Biaxial strain in the (001) plane needed for a chosen volume per atom in Na2Ni2CS (P4mm)

This search finds the biaxial strain in the (001) plane for which the volume per atom of Na2Ni2CS (P4mm) equals 16.945 Å³ within 0.030 Å³. Calculations: PBEsol, VASP. Calculations exist for -2, -1, 0, +1 and +2 % and for no other settings.

First run: 0 %, giving 17.093 Å³.

So far the result is too high. We know that stretching a crystal usually gives it more volume. This points to -1 %, which gives 16.964 Å³.

This is within the tolerance, so the search ends.